Among 12 films with (11-20) faces that contain sulfur, we look for a minimum direct gap of 0.8 eV, within 0.1 eV, and run r2SCAN in the unnamed plane-wave code on one candidate at a time. The table below lists the mean nearest-neighbour distance of every candidate from earlier calculations.

\begin{tabular}{lrrr}
\hline
candidate & crystal structure & film & mean nearest-neighbour distance (Å) \\
\hline
CdS(11-20) & wurtzite & 10.3 Å & 2.50 \\
Sr4Ca6S5F10(11-20) & – & 10 Å, Sr at the surface & 2.43 \\
SnPbTeS(11-20) & R3m & 11.0 Å & 2.74 \\
Hg5Te2S3(11-20) & R3m & 4.4 Å & 2.52 \\
Zn5Te3S2(11-20) & R3m & 8.2 Å & 2.41 \\
Pb5Te2Se2S(11-20) & R3m & 8.8 Å & 2.87 \\
Cd4TeS3(11-20) & R-3m & 7.8 Å & 2.59 \\
CdHgTeS(11-20) & R3m & 4.5 Å & 2.55 \\
Zn2BeSe2S(11-20) & P3m1 & 9.5 Å & 2.25 \\
Cd3SeS2(11-20) & P-3m1 & 7.7 Å & 2.58 \\
Be4CdSe2S3(11-20) & R3m & 7.2 Å & 2.12 \\
Hg2SeS(11-20) & P3m1 & 10.6 Å & 2.56 \\
\hline
\end{tabular}

The choice follows a trend in earlier results for films with (11-20) faces that contain sulfur: a larger mean nearest-neighbour distance usually comes with a smaller minimum direct gap.

CdS(11-20) comes first and gives 2.2 eV. The result exceeds the target. We therefore pick SnPbTeS(11-20), whose mean nearest-neighbour distance is larger at 2.74 Å, and obtain 0.8 eV. That matches the target of 0.8 eV, and the search stops after two runs.